At which share of In replaced by Al does the volume per atom of InSb (rock salt) come to 28.87 Å³, within 0.30 Å³? Calculations with PET-OMat-S, run in UPET, are used to answer this. Runs can be performed at the following settings only: 0, 25, 50, 75 and 100 %.

First, 25 % is tried, giving 27.84 Å³. This is too low. With one run, the direction is not yet known, so a second run is made at 75 %, giving 25.21 Å³.

A straight line through the two latest results meets the target at about 5 %. The setting 0 % is taken as nearest and gives 29.05 Å³. The target is reached within the tolerance, and the search is stopped.